The goal is a uniaxial stress of -2.000 GPa for B2PN (Cm), with a tolerance of 0.500 GPa. We vary the strain along [010] under uniaxial stress and calculate each case with PET-OMat-S+D3(BJ) in UPET 0.3.1. Runs can only be made at -1.5, -0.75, +0.75 and +1.5 %.

At +1.5 %, the starting point, the value comes out as 5.249 GPa. Here the result is too high. Since more stretching needs more tensile stress, we can tell where to look rather than guess. The next run uses -0.75 %, and it yields -2.345 GPa. That value is near enough to the target, so we stop after two runs.